Among 8 crystals that contain cadmium, we seek one with a Young's modulus of 103.25 GPa ± 3.00 GPa, computing candidates in turn with SevenNet-0 using SevenNet. Each candidate's formation energy, taken from earlier calculations, is listed in the table.

```
candidate,formation energy (eV/atom)
In2Cd3SnO8 (Cm),-1.331
Cd2PbTe2Se (Imm2),-0.471
TaCdO3 (cubic perovskite),-2.021
MgCd4O5 (Cm),-1.346
KCdF3 (cubic perovskite),-2.417
Cd10Hg2Te10SeS (P1),-0.450
Mg2Zn3CdO6 (P31m),-1.793
Cd2Pb3Te2Se3 (C2/m),-0.476
```

For crystals that contain cadmium, earlier results link a higher formation energy mostly to a lower Young's modulus. This guides the selection.

The first candidate, TaCdO3, gives 128.66 GPa. Too high. A higher formation energy is needed, so MgCd4O5 (formation energy -1.346 eV/atom) is calculated, giving 63.67 GPa. Linear estimation suggests a formation energy of about -1.757 eV/atom. Among those left, Mg2Zn3CdO6 (-1.793 eV/atom) is closest, with a result of 102.94 GPa. The search stops here: this is the crystal sought.